## Choosing the strain along [001] under uniaxial stress that gives AlAgSe2 (I-42d) a wanted volume per atom

Using PBEsol in VASP, we look for the strain along [001] under uniaxial stress that brings the volume per atom of AlAgSe2 (I-42d) to 24.08 Å³, within 0.01 Å³. What we have to work with is a fixed set of settings, namely -1, -0.5, 0, +0.5 and +1 %.

Our opening run at -0.5 % yields 24.05 Å³. What we have so far is too low. Physics helps here: stretching a crystal usually gives it more volume. Following that, the next setting is +0.5 %, and it gives 24.10 Å³. From the last two runs, a straight line suggests about +0.10 %. So 0 % is next, being the nearest we have, and it comes out at 24.08 Å³. That is within the tolerance of the target, so the search stops here.